The question is which strain along [1-100] under uniaxial stress brings the uniaxial stress of Al5GaN6 (P31m) to −3.33 GPa, within 0.30 GPa. Calculations with LDA in CP2K 2026.2 answer it. Runs are possible only at -1, -0.5, +0.5 and +1 %.

The search starts at +1 %. The result is 3.21 GPa.

The value so far is too high. It is known that more stretching needs more tensile stress. This points to −0.5 %. The run there gave −1.67 GPa.

A straight line through the last two results points to roughly −1.01 %. The next run uses −1 %, the nearest setting. It yields −3.38 GPa.

This matches the target within the tolerance. The search ends here.

Below is the full list of runs, from first to last.

| strain (%) | uniaxial stress (GPa) |
|---|---|
| 1 | 3.21 |
| −0.5 | −1.67 |
| −1 | −3.38 |